### Finding the biaxial strain in the (001) plane that gives SiO2 (C222_1) the wanted density

The question here is what biaxial strain in the (001) plane brings the density of SiO2 (C222_1) to 2.03 g/cm³, to within 0.01 g/cm³. Calculations with PBE in GPAW 26.7.0 answer it. The settings we could run are -2, -1, 0, +1 and +2 %. Nothing in between was computed.

Run 1 at 0 % comes out at 2.12 g/cm³. Stretching a crystal usually lowers its density. Given that the value is too high, +1 % is the sensible next setting, and it gives 2.08 g/cm³. The last two runs, joined by a straight line, hit the target at roughly +2.3 %. +2 % is the nearest setting I can use, and it gives 2.03 g/cm³. That is within the tolerance, so the search stops here.